The aim is to find the strain along [001] under uniaxial stress at which CsCdF3 (cubic perovskite) has a minimum direct gap of 4.296 eV, to within 0.010 eV. Each trial setting is calculated with PBEsol using FLEUR MaX-R8.1. Before these calculations, all structures were relaxed with a different method, r2SCAN. Runs are available at 0, +1.2, +2.4 and +3.6 % and at no other settings.

At +3.6 %, the starting point, the calculation yields 4.105 eV. With the starting setting at the edge of what is available and its result below the target, the search can only proceed in one direction. It moves to +2.4 %, where the calculation returns 4.177 eV. From the last two results, a linear estimate places the target at roughly +0.4 %. The run at 0 %, the nearest available setting, yields 4.296 eV. That is within the tolerance, and the search stops here, after three runs in total.